## Tuning the volume per atom of Hf (diamond) by pressure

For Hf (diamond), the pressure is varied until the volume per atom is 26.5 Å³ within 0.4 Å³. All runs use PBEsol in the unnamed plane-wave code. The settings open to calculation are -2, -1, 0, 0.3, 0.7, 1.5, 3, 5, 7.5 and 10 GPa, and no others.

The first run, at 0.3 GPa, gives 32.1 Å³.

The value so far is too high. Since pressure lowers the volume per atom, the next run uses 5 GPa, which gives 28.0 Å³.

Taking the last two runs as a straight line, the target falls at about 6.72 GPa. The closest setting available, 7.5 GPa, yields 26.7 Å³.

This meets the target within the tolerance. The search ends after three runs.